Target: an elastic constant C12 of 131.4 GPa, within 6.0 GPa. Candidates: 9 crystals of space group R3m. Method: PET-OMAD-S in UPET 0.3.1, one candidate per run. Values of mean nearest-neighbour distance for each candidate, from earlier calculations, are listed below.

| candidate | mean nearest-neighbour distance (Å) |
|---|---|
| TaVMo2C4 | 2.1306 |
| HfVMoC2 | 2.1199 |
| Li4AlAu2Pb | 2.6627 |
| ZnAlSbTe | 2.6264 |
| InAlSb2 | 2.7045 |
| Zr2Hf2Ti3N7 | 2.1815 |
| TaNb2WP4 | 2.4514 |
| ZrAgTeSe | 2.7955 |
| GePb5C4 | 2.3320 |

For crystals of space group R3m, earlier results indicate that a larger mean nearest-neighbour distance mostly goes with a lower elastic constant C12. The next candidate is chosen on this basis.

First run: Li4AlAu2Pb, with an elastic constant C12 of 39.3 GPa.

Below target. Next is GePb5C4, with a smaller mean nearest-neighbour distance (2.3320 Å). Result: 51.2 GPa.

The result falls short of the target. The next candidate has a smaller mean nearest-neighbour distance: TaVMo2C4 (2.1306 Å), which gives 196.7 GPa.

From a straight line through the two most recent results, the target lies at a mean nearest-neighbour distance of about 2.2210 Å. The next run is therefore Zr2Hf2Ti3N7 (mean nearest-neighbour distance 2.1815 Å), giving 132.9 GPa.

This crystal is the one sought, and the search ends.